Search over strain along [1-100] under uniaxial stress for a target mean nearest-neighbour distance of GaInO3 (R-3)

Goal: a mean nearest-neighbour distance of 1.993 Å (tolerance 0.001 Å) for GaInO3 (R-3), by adjusting the strain along [1-100] under uniaxial stress. Method: PBEsol in CP2K. Calculations can be carried out at -2.4, -1.6, -0.8 and 0 % and at no other setting.

The first run, at 0 %, gave 1.999 Å. So far the result is too high. It is known that stretching a crystal usually moves its atoms apart. On that basis I continued with -0.8 %, which gave 1.996 Å. The linear estimate from the two latest runs is -1.60 %. Taking the nearest setting, -1.6 %, I obtained 1.993 Å. The result lies within the tolerance of the target, so no further runs are needed.